For 11 crystals that contain niobium, the mean nearest-neighbour distance is computed candidate by candidate with r2SCAN+SOC in the unnamed code until one reaches 2.153 Å within 0.020 Å. Known values of mean atomic mass for all candidates are as follows.

| candidate | structure | mean atomic mass (u) |
|---|---|---|
| TiNbC | P3m1 | 51 |
| TiNbN2 | Pmm2 | 42 |
| Nb2CN | Imm2 | 53 |
| NbC | rock salt | 52 |
| K2TaNbO6 | P4/mmm | 45 |
| Nb4C3N | Fmm2 | 53 |
| Nb3Mo | Fm-3m | 94 |
| Zr3NbC4 | Cmmm | 52 |
| Nb3C2 | P-3m1 | 61 |
| NbZn2 | cubic Laves | 75 |
| NbC | WC type | 52 |

Previous results for crystals that contain niobium establish a tendency for the mean nearest-neighbour distance to be larger where the mean atomic mass is higher. The search makes use of this.

Starting with Nb4C3N, the mean nearest-neighbour distance is 2.248 Å. This is above the target, so the next candidate has a lower mean atomic mass: K2TaNbO6, with a mean atomic mass of 45 u. It gives 2.160 Å. This crystal meets the criterion. The search ends after two runs.